## Finding a crystal with a set surface energy among films that contain indium

Among 13 films that contain indium, the aim was a surface energy of 2.44 J/m² to within 0.09 J/m². Each candidate was calculated in turn with PET-MAD-S 1.6 in UPET.

The mean nearest-neighbour distance of each candidate was known from earlier calculations:

| candidate | crystal structure | film | mean nearest-neighbour distance (Å) |
|---|---|---|---|
| InCl(100) | Cmcm | 4.3 Å | 2.843 |
| In2CS(11-20) | R3m | 3.8 Å | 2.197 |
| GaInBi2(11-20) | R-3m | 6.4 Å | 2.901 |
| ScInN2(11-20) | R-3m | 4.9 Å | 2.184 |
| In3Sb2P(11-20) | P3m1 | 6.8 Å | 2.680 |
| GaInSbAs(100) | Pmm2 | 15.3 Å | 2.595 |
| Al2Ga2InAs5(11-20) | R3m | 4.1 Å | 2.421 |
| YIn2N3(10-10) | P-3m1 | 5.9 Å | 2.154 |
| GaIn2Sb3(010) | Imm2 | 20.3 Å | 2.722 |
| Sc3InN4(11-20) | R-3m | 6.5 Å | 2.084 |
| InSb(110) | zinc blende | 13.8 Å | 2.816 |
| Cs2InAgF6(110) | Fm-3m | 12.7 Å | 2.305 |
| GaIn4As3P2(100) | Imm2 | 6.4 Å | 2.540 |

For films that contain indium, a larger mean nearest-neighbour distance had mostly come with a lower surface energy in earlier results, so the search followed that trend.

The surface energy of Al2Ga2InAs5(11-20), the first candidate, was 0.57 J/m². The value fell short of the target, so we moved to a smaller mean nearest-neighbour distance and took Sc3InN4(11-20) (2.084 Å), which gave 2.47 J/m². With this result the crystal was identified, and the search was complete.